Which strain along [11-20] under uniaxial stress gives InMo3Te3 (P6_3/m) the wanted volume per atom

Search for InMo3Te3 (P6_3/m): at what strain along [11-20] under uniaxial stress is the volume per atom equal to 26.50 Å³, within 0.02 Å³? Each run is a PBE calculation in GPAW. Runs are available only at -1, 0, +1 and +2 %.

At 0 %, the first run gives 26.22 Å³. Current value: too low. It is known that stretching a crystal usually gives it more volume. That points to +1 %, which gives 26.36 Å³. A straight line through the two latest runs meets the target at about +2.0 %. At +2 %, the nearest setting, the run gives 26.50 Å³. Result: +2 %, with 26.50 Å³. This meets the target.